## Selecting a crystal with a set maximum zone-centre phonon frequency without LO shift from crystals of three elements

Which of 12 crystals of three elements has a maximum zone-centre phonon frequency without LO shift of 231 cm⁻¹, within 10 cm⁻¹? Candidates are calculated one at a time with PBE in SIESTA.

Each candidate's volume per atom, as obtained in earlier calculations, is given here.

```
candidate  structure  volume per atom (Å³)
GeSnTe2         R-3m                  30.5
YTaO4          P-4m2                  11.7
CaAgAs         P-62m                  22.0
YInO3            R32                  14.3
In4NiCu         I422                  19.6
W2MoSi6         C222                  13.7
TiTaRu2       P4/mmm                  15.3
ZrTaCl6        Fm-3m                  29.5
Na2AuP          Cmcm                  22.1
Zn2TeSe         P3m1                  26.4
CdZnS2        P4/mmm                  19.1
YGaN2           R-3m                  12.4
```

Earlier results for crystals of three elements indicate that those with a larger volume per atom mostly have a lower maximum zone-centre phonon frequency without LO shift, and the search uses this. The first candidate is W2MoSi6, with a maximum zone-centre phonon frequency without LO shift of 419 cm⁻¹. This is too high, so the next candidate has a larger volume per atom: CaAgAs, with 22.0 Å³. It gives 230 cm⁻¹. The search stops here, since this crystal matches 231 cm⁻¹.